Which of 12 crystals of four elements attains a longitudinal speed of sound of 3.127 km/s, within a tolerance of 0.200 km/s? Candidates are calculated in turn, at the MACE-MPA-0 level in MACE. The candidates, together with their mean atomic mass, already known, are set out below.

| candidate | structure | mean atomic mass (u) |
|---|---|---|
| NaCu3SO | R3m | 43.6 |
| Rb3KSn2I12 | P1 | 114.2 |
| InCu3Au3Sn5 | P3m1 | 124.2 |
| Ca2ZnCdO4 | P-42m | 40.2 |
| AlGaCu2O4 | C2/m | 36.0 |
| La2FeBiO6 | R-3 | 63.9 |
| TaNb3C2N2 | R-3m | 64.0 |
| YScIn2N4 | Imma | 52.4 |
| Ba3Zr2PbO9 | P-3m1 | 63.0 |
| Zr2TiNbN4 | Pmmm | 47.4 |
| AlGa2Au3O6 | C2/m | 71.1 |
| MnFePdPt | Pmmm | 103.1 |

Among crystals of four elements, a higher mean atomic mass has generally gone together with a lower longitudinal speed of sound in earlier results. The search makes use of this.

We begin with AlGa2Au3O6, which gives 4.668 km/s. The value lies above the target, and MnFePdPt, whose mean atomic mass of 103.1 u is higher, is tried next. The result is 4.806 km/s. With MnFePdPt, the value has moved in the wrong direction, so factors other than the mean atomic mass must play a part. The search goes on. As the result exceeds the target, the next candidate should have a higher mean atomic mass. InCu3Au3Sn5, with 124.2 u, yields 3.116 km/s. This is the crystal that was sought, and the search ends after three runs.